The question here is at which pressure the isotopically pure lattice thermal conductivity at 300 K of NaLi2Sb (Heusler) reaches 7.33 W/(m K), within 0.30 W/(m K), and we answer it with PBEsol calculations in GPAW. What we have to work with is a fixed set of settings, namely 0, 2.5, 5 and 7.5 GPa.

Beginning at 0 GPa, the result is 3.69 W/(m K). An extreme setting was tried first, and its value is too low. The search therefore moves to the remaining side, starting with 2.5 GPa, which yields 5.57 W/(m K).

Following a straight line through the last two results lands us near 4.8 GPa. Running at the closest setting, 5 GPa, we get 7.36 W/(m K). So we have hit the target of 7.33 W/(m K) within the tolerance, and it took three runs in total.

To keep track of everything, the table below collects every run described above, in the order it was made.

| pressure (GPa) | lattice thermal conductivity at 300 K, single isotopes (W/(m K)) |
|---|---|
| 0 | 3.69 |
| 2.5 | 5.57 |
| 5 | 7.36 |